# Screening crystals that contain niobium by formation energy

A formation energy of -0.677 eV/atom is wanted, within 0.020 eV/atom. The candidates are 8 crystals that contain niobium. Each is calculated in turn, with PET-MAD-S 1.6 in UPET 0.3.1. The mean nearest-neighbour distance of each candidate is known from earlier calculations. The values are listed below.

| candidate | structure | mean nearest-neighbour distance (Å) |
|---|---|---|
| Nb2V2N5 | Cm | 2.010 |
| TiNbSi | P3m1 | 2.538 |
| Zr2NbVSi4 | Pmmm | 2.600 |
| Ti2NbWSi4 | Pmm2 | 2.617 |
| TiTaNb2Si4 | Pmm2 | 2.595 |
| TaNbP2 | P4/mmm | 2.532 |
| NbCu3S4 | I-42m | 2.292 |
| Ta2Nb2As3P | P1 | 2.575 |

Among crystals that contain niobium, a larger mean nearest-neighbour distance has mostly been found together with a higher formation energy. The choice of candidates is guided by this.

For Ti2NbWSi4, taken first, a formation energy of -0.302 eV/atom is found.

The result is too high. A smaller mean nearest-neighbour distance is therefore sought. NbCu3S4 is chosen (2.292 Å), and it gives -0.680 eV/atom.

This crystal is accordingly the one looked for, and no further crystals are examined.